This entry records the search for a crystal, among 15 crystals that contain zinc, with a formation energy of -1.0932 eV/atom, within 0.0500 eV/atom. The formation energy is calculated with PBE+D3(BJ) in GPAW, one candidate at a time.

The values of the mean atomic mass, known beforehand for all candidates, are given in the table below.

```
candidate,structure,mean atomic mass (u)
Zn3CdSn2O6,Pmm2,53.5
ZnCd2I6,P-3m1,116.8
Zn3In2O6,P3m1,47.4
Zn5CdTe6,Amm2,100.4
Mg2ZnCl6,C2/m,36.3
ZnCdHgS3,P3m1,79.1
ZnPbO3,C2/m,64.1
ZnBeTeSe,P3m1,70.2
Zn2In2S5,P-3m1,57.9
Zn2PBr,P3m1,60.4
MgZnSe2,P3m1,61.9
ZnSe,P4/nmm,72.2
ZnCdO2,Cmmm,52.4
ZnHgSbI,P3m1,128.7
ZnSn3O4,Pmm2,60.7
```

The search is guided by earlier results for crystals that contain zinc: in these, a higher mean atomic mass is mostly accompanied by a higher formation energy.

For the first candidate, Mg2ZnCl6, the calculation yields -1.7463 eV/atom. This lies below the target. With its higher mean atomic mass of 72.2 u, ZnSe is calculated next and gives -0.4926 eV/atom. From the last two results, a linear estimate suggests a mean atomic mass of about 55.0 u. The nearest candidate still available is Zn3CdSn2O6, with a mean atomic mass of 53.5 u. It returns -1.0834 eV/atom. This is close enough to the target of -1.0932 eV/atom, and the search concludes with this crystal after three runs.